**Selecting from crystals that contain magnesium by formation energy**

We have 12 crystals that contain magnesium and want one with a formation energy of -1.091 eV/atom, within 0.090 eV/atom. The formation energy is calculated for one candidate at a time, with PBEsol using VASP.

Each candidate's mean nearest-neighbour distance has been calculated before, and the values are summarised below.

| candidate | structure | mean nearest-neighbour distance (Å) |
|---|---|---|
| MgV2ZnF10 | C2 | 1.9163 |
| Mg2SeS | P-4m2 | 2.4863 |
| Mg3CdS4 | Amm2 | 2.4429 |
| Mg5ZnAl4N8 | P1 | 1.9509 |
| Mg3AsP | P3m1 | 2.6216 |
| Mg3Zn3Al4N8 | C2 | 1.9436 |
| Mg3HgF8 | Pmmm | 2.0172 |
| MgCd2HgS4 | P1 | 2.4880 |
| Mg3CdSeS3 | R3m | 2.4754 |
| Mg4Te2SeS | Pmm2 | 2.5806 |
| MgZnGeO3 | P3m1 | 1.9995 |
| MgPb2Se2S | Immm | 2.7912 |

In earlier results for crystals that contain magnesium, the mean nearest-neighbour distance and the formation energy have mostly risen together, so that a larger mean nearest-neighbour distance usually means a higher formation energy. We follow this pattern when choosing the next candidate.

Our first choice is MgZnGeO3, and its formation energy turns out to be -1.593 eV/atom. As the value falls short of the target, a crystal with a larger mean nearest-neighbour distance is chosen next. This is Mg3HgF8, at 2.0172 Å, and the result is -2.953 eV/atom. With Mg3HgF8, the value moved away from the target rather than towards it. The mean nearest-neighbour distance alone does not decide the outcome, so the search goes on. As the value falls short of the target, a crystal with a larger mean nearest-neighbour distance is chosen next. This is MgPb2Se2S, at 2.7912 Å, and the result is -0.753 eV/atom. A straight line through the last two results puts the target at a mean nearest-neighbour distance of about 2.6723 Å. Of the remaining candidates, Mg3AsP comes nearest, with 2.6216 Å, and gives -0.624 eV/atom. The result for Mg3AsP moved away from the target, against the rule of thumb. So the mean nearest-neighbour distance is not all that counts. The search continues. Over target, so smaller mean nearest-neighbour distance next. Candidate Mg3CdSeS3, mean nearest-neighbour distance 2.4754 Å. Result: -1.169 eV/atom. Since the result lies within the tolerance of the target, this is the crystal we were searching for.